**Screening of films that contain indium for ionisation energy**

Calculations with PBE+D4 in CP2K are used to search 15 films that contain indium for an ionisation energy of 4.49 eV, within 0.03 eV. One candidate is calculated at a time. All crystal structures had been relaxed with PBEsol before the present calculations were made.

The table below lists the band gap of each candidate, as known from earlier calculations.

| candidate | crystal structure | film | band gap (eV) |
|---|---|---|---|
| AlInTeC(11-20) | R3m | 3.6 Å | 1.0 |
| GaIn2As2N(100) | Imm2 | 3.8 Å | 1.6 |
| In2AsN(11-20) | P3m1 | 7.7 Å | 0.4 |
| Al2InAs2P(010) | Cm | 4.1 Å | 1.9 |
| Al2In3As4N(010) | R3m | 6.0 Å | 0.4 |
| InP(110) | zinc blende | 10.4 Å | 1.1 |
| Ga3In3As5P(100) | – | 12 Å, P at the surface | 1.0 |
| InAs(110) | zinc blende | 4.3 Å | 1.5 |
| InCuO2(11-20) | P6_3/mmc | 5.0 Å | 0.2 |
| Ga3In3SbAs5(100) | – | 12 Å, Sb at the surface | 1.0 |
| GaInSb2(11-20) | R3m | 4.5 Å | 1.0 |
| GaIn4As5(11-20) | R3m | 8.5 Å | 1.0 |
| Ga2InSb2As(11-20) | P3m1 | 4.3 Å | 1.2 |
| InAlN2(11-20) | P3m1 | 9.9 Å | 1.1 |
| In5Sb2As3(100) | I-4m2 | 8.9 Å | 0.7 |

The selection relies on a trend seen in earlier results for films that contain indium: those with a larger band gap mostly have a higher ionisation energy.

1. Starting with GaIn2As2N(100), the calculation yields an ionisation energy of 5.30 eV.
2. With the result too high, a candidate with a smaller band gap is selected, namely Al2In3As4N(010) at 0.4 eV. It yields 5.02 eV.
3. The result lies above the target, so InCuO2(11-20) is taken next because of its smaller band gap of 0.2 eV. It gives 4.50 eV.

This is the crystal that was sought, and the search ends.